# Search among crystals that contain scandium for a given Debye temperature

Which of 16 crystals that contain scandium has a Debye temperature of 716.1 K, within 20.0 K? Runs with MACE-MPA-0 in MACE 0.3.16 test one candidate at a time. The table gives the known mean atomic mass of each candidate.

\begin{tabular}{lrr}
\hline
candidate & structure & mean atomic mass (u) \\
\hline
ScAlGa2N4 & R3m & 33.4 \\
YScTi2O6 & P2\_1/c & 32.6 \\
Sc2CuAgS4 & I-4 & 48.7 \\
ScNbC2 & P4/mmm & 40.5 \\
Ba2ScTaO6 & P4/mmm & 59.7 \\
Sc3Ga4InO12 & C2/m & 36.0 \\
ScCo3C & Pm-3m & 46.8 \\
YSc3InN5 & Imm2 & 40.9 \\
Sc2Ti2O7 & Fd-3m & 27.1 \\
La2ScGaO6 & Fm-3m & 48.8 \\
Sc2C3N6 & C2/m & 19.1 \\
ScInO3 & R32 & 41.6 \\
ScNiAu2O4 & P-3m1 & 70.2 \\
La2ScGaO6 & P4/mmm & 48.8 \\
La2ScInO6 & P2\_1/c & 53.4 \\
Y3Sc4InN8 & Pm & 42.1 \\
\hline
\end{tabular}

For crystals that contain scandium, earlier results link mean atomic mass and Debye temperature. A higher mean atomic mass mostly comes with a lower Debye temperature. The choice below follows this.

First candidate: ScInO3. Its Debye temperature comes out at 506.7 K. Below the target. Next candidate: Sc2Ti2O7, with a lower mean atomic mass of 27.1 u. Result: 725.6 K. The result is within the tolerance. This crystal is the answer. The search took two runs.